# A target formation energy among crystals that contain chlorine

Which of these 8 crystals that contain chlorine reaches a formation energy of −1.3905 eV/atom, within 0.0400 eV/atom? We find out by running PET-OMat-S in UPET on one candidate after another.

Earlier calculations give us the mean nearest-neighbour distance of every candidate, listed below.

```
candidate     structure  mean nearest-neighbour distance (Å)
CsRbNi2Cl6        P-6m2                                2.650
MnCdAsCl            R3m                                2.553
MgVPCl           P4/mmm                                2.520
Ca10As5Br4Cl       R-3m                                2.984
Hf2NCl            P-6m2                                2.424
Cs2SnI4Cl2       I4/mmm                                3.040
CsGeCl3             R3m                                2.702
K3BrCl2           P-6m2                                3.234
```

Earlier results give a guide for crystals that contain chlorine: when the mean nearest-neighbour distance is larger, the formation energy is mostly lower.

The first candidate is MgVPCl, and its formation energy comes out as −0.5119 eV/atom. The value is too high. Going to a larger mean nearest-neighbour distance, the next candidate is Ca10As5Br4Cl at 2.984 Å, giving −1.6237 eV/atom. That is too low, so next we take a crystal with a smaller mean nearest-neighbour distance: CsRbNi2Cl6, whose mean nearest-neighbour distance is 2.650 Å. It gives −1.3691 eV/atom. That is within the tolerance, so the search is over.